At what biaxial strain in the (0001) plane does the volume per atom of MgCdC2S6 (R-3) reach 20.09 Å³, within 0.01 Å³? Calculations with PBE in CP2K answer this. The choice of setting is limited to -0.5, 0, +0.5 and +1 %.

The first setting tried is 0 %. It yields 20.01 Å³.

Current value: too low. Because stretching a crystal usually gives it more volume, we move to +1 %. Result: 20.17 Å³.

Assuming a straight line through the last two runs, the target falls at about +0.50 %. The nearest setting, +0.5 %, gives 20.09 Å³.

That is within the tolerance, so no further run is needed. Total: three runs.